Which of 16 crystals that contain strontium has a formation energy of −1.3146 eV/atom within 0.1000 eV/atom? Formation energy is calculated one candidate at a time with PBEsol in GPAW.

Known mean atomic mass of each candidate:

| candidate | mean atomic mass (u) |
|---|---|
| Sr2CdFeO4 (I4/mmm) | 50.94 |
| Sr4Cu4Se2SOF4 (I4mm) | 55.42 |
| Sr3PbF8 (C2/m) | 51.84 |
| BaSrO4 (Amm2) | 48.16 |
| Sr3FeIrO6 (R-3c) | 55.17 |
| Sr2TiPbO6 (I4/m) | 52.63 |
| BaSrPt2AsP (P-3m1) | 120.17 |
| SrFePt (Imma) | 112.85 |
| SrRu2PbO6 (I-42m) | 59.30 |
| SrTi2PbO6 (I4mm) | 48.65 |
| SrSnBi2O6 (Fm-3m) | 72.03 |
| Sr6TeCN2 (P4/mmm) | 69.33 |
| BaSrTiSnO6 (Pmmm) | 48.75 |
| Sr4Fe3MoO12 (P4/mmm) | 40.30 |
| Sr2ZrSnO6 (Fm-3m) | 48.12 |
| SrCaVO4 (I4mm) | 34.66 |

Earlier results for crystals that contain strontium show that a higher mean atomic mass mostly goes with a higher formation energy. This guides the choice of candidates.

SrCaVO4 first. Its formation energy comes out as −2.8244 eV/atom.

Since the result falls short, the next pick has a higher mean atomic mass: SrSnBi2O6 at 72.03 u, yielding −1.2882 eV/atom.

Close enough to −1.3146 eV/atom, so this is the crystal sought.